### Matching a target minimum optical phonon frequency within crystals of space group P3m1

To find which of 11 crystals of space group P3m1 has a minimum optical phonon frequency of 27.52 cm⁻¹ within 3.00 cm⁻¹, candidates are calculated one at a time with PBE in the unnamed plane-wave code.

Earlier calculations give the bulk modulus of each candidate, as listed below.

```
candidate   bulk modulus (GPa)
Cd6TeSe4S                   43
Hg6TeSe4S                   41
ZnBeTeSe                    56
Zn6TeSe4S                   55
CdSn2Te2Se                  42
ZrSiC2                     158
AlIn2As3                    50
CaTiSeO2                   100
Al3GaIn2P6                  72
YScInN3                    170
GaInAs2N4                  109
```

In earlier results for crystals of space group P3m1, bulk modulus and minimum optical phonon frequency have mostly risen together, a higher bulk modulus going with a higher minimum optical phonon frequency. This helps decide which candidate to try.

Starting with ZnBeTeSe, the minimum optical phonon frequency comes out at 60.50 cm⁻¹. Too high, so Hg6TeSe4S is tried next, with a lower bulk modulus of 41 GPa. Its result is 15.20 cm⁻¹. A linear estimate places the target at a bulk modulus of about 45 GPa. The nearest candidate still available is Cd6TeSe4S, with 43 GPa, and its result is 19.07 cm⁻¹. The result is below the target. The next candidate, Zn6TeSe4S, has a higher bulk modulus of 55 GPa and gives 30.22 cm⁻¹. This is the crystal the search was looking for, found after four runs.